**A crystal with the wanted electron affinity among films that contain sulfur**

Among 10 films that contain sulfur, I looked for one with an electron affinity of 1.02 eV, within 0.10 eV, calculating one at a time with revTPSS in VASP. For the geometries, I used structures relaxed with r2SCAN. I have listed the band gap for every candidate below, as known from earlier calculations.

\begin{tabular}{lrrr}
\hline
candidate & crystal structure & film & band gap (eV) \\
\hline
Cd3Se2S(010) & Cmc2\_1 & 11.0 Å & 1.4 \\
Cd2SeS(100) & Pmn2\_1 & 8.6 Å & 1.7 \\
SrS(001) & rock salt & 17.9 Å & 2.5 \\
Pb5SeS4(100) & C2/m & 12.3 Å & 1.1 \\
CsCSN(100) & Pnma & 7.9 Å & 4.4 \\
PbSO3(010) & P2\_1/m & 10.6 Å & 3.3 \\
PbS(001) & rock salt & 14.9 Å & 0.9 \\
TiSnS4(110) & Imma & 10.0 Å & 1.0 \\
BPS4(100) & I-4 & 13.2 Å & 2.3 \\
CdHgS2(100) & Pmn2\_1 & 12.7 Å & 1.2 \\
\hline
\end{tabular}

Earlier results for films that contain sulfur show that those with a larger band gap mostly have a smaller electron affinity, so I used that to guide the choice.

I started with Cd2SeS(100), which gave 4.19 eV. To bring the value down, I chose CsCSN(100), with a larger band gap of 4.4 eV, and it gave 1.07 eV. That puts it within the tolerance, so I stopped the search with this crystal.